The question was what pressure brings the lattice parameter c of MgSn3O4 (P4mm) to 9.3942 Å, give or take 0.0300 Å. I searched for the answer with r2SCAN+D3(BJ) in VASP. I can't choose the setting freely. The runs can be done at 0, 0.5, 1 and 2 GPa and at no other values.

Starting at 0 GPa, I got a value of 9.4733 Å.

The last result was too high, and since pressure usually shortens the lattice parameters, 0.5 GPa was the sensible next setting. That run gave 9.3078 Å. I ended without a setting that works. 0 GPa and 0.5 GPa are adjacent settings whose results bracket 9.3942 Å, yet both miss the tolerance. 0 GPa comes closest at 9.4733 Å, and interpolating linearly puts the target near 0.24 GPa.